I want to find the pressure at which ZrHfO4 (P4/mmm) has a lattice parameter c of 5.01 Å, within 0.01 Å. For this I use PBE in CP2K. The runs I have available cover 0, 5, 10 and 15 GPa and nothing in between.

The first run, at 15 GPa, gives 4.99 Å.

So far the result is too low, and I know that pressure usually shortens the lattice parameters. That points me to 10 GPa. It gives 5.02 Å.

This is close enough to the target of 5.01 Å, and the search ends after two runs.